The question is which of 10 crystals that contain scandium reaches an effective electron mass of 0.527 mₑ, give or take 0.020 mₑ. Each candidate gets its own HSE06 calculation in the unnamed plane-wave code. Here is the minimum direct gap of each candidate, from earlier calculations:

```
candidate           minimum direct gap (eV)
LiScRhSb (F-43m)                        1.5
ScAl3C3 (P6_3/mmc)                      2.3
La2ScGaO6 (C2/m)                        5.8
ScGa3C3 (P6_3/mmc)                      2.5
ScIn3C3 (P6_3/mmc)                      1.1
Lu2ScAlO6 (C2/m)                        5.6
LuScB2O6 (R-3)                          6.6
La2ScInO6 (C2/m)                        5.9
La2ScAlO6 (C2/m)                        5.6
ScAlGa2O6 (C2/m)                        3.6
```

In crystals that contain scandium, the trend from earlier results is that the effective electron mass is mostly larger where the minimum direct gap is larger. We'll let that guide the choice.

1. The first candidate is ScGa3C3, which gives 0.459 mₑ.
2. This is too low. A crystal with a larger minimum direct gap is next. This is Lu2ScAlO6, with a minimum direct gap of 5.6 eV. It gives 0.530 mₑ.

So this is the crystal we were looking for.